## Tuning the mean nearest-neighbour distance of RbCaInP2 (P-4m2) through the biaxial strain in the (001) plane

At which biaxial strain in the (001) plane does the mean nearest-neighbour distance of RbCaInP2 (P-4m2) come to 2.881 Å, within 0.002 Å? This is answered with calculations using PBEsol in VASP. At settings other than -2.4, -1.2, 0, +1.2 and +2.4 %, no runs could be done.

At 0 %, the first calculation gives 2.855 Å. Up to this point the value was too low. It is known that stretching a crystal usually moves its atoms apart, so the search moved to +1.2 % and obtained 2.867 Å. From a straight line through the last two runs, the target should be reached near +2.6 %. The run at +2.4 %, the nearest available setting, gives 2.880 Å. The result lies close enough to 2.881 Å to count as a match, and the search stopped here.